# Pt3Ge2 (Cmcm): adjusting the share of Ge replaced by Si to obtain a set formation energy

This search looked for the share of Ge replaced by Si that gave Pt3Ge2 (Cmcm) a formation energy of -0.480 eV/atom, within 0.010 eV/atom. The formation energy was calculated with PET-OMat-S, using UPET. Because runs were possible at 0, 25, 50, 75 and 100 % only, the search was restricted to this set of settings.

At 0 %, the first calculation gave -0.432 eV/atom. Since the first run had been at the end of the available settings and its value was too high, the remaining candidates all lay on one side. Running 25 % next gave -0.479 eV/atom. This result was close enough to the target of -0.480 eV/atom, and the search was stopped after two runs.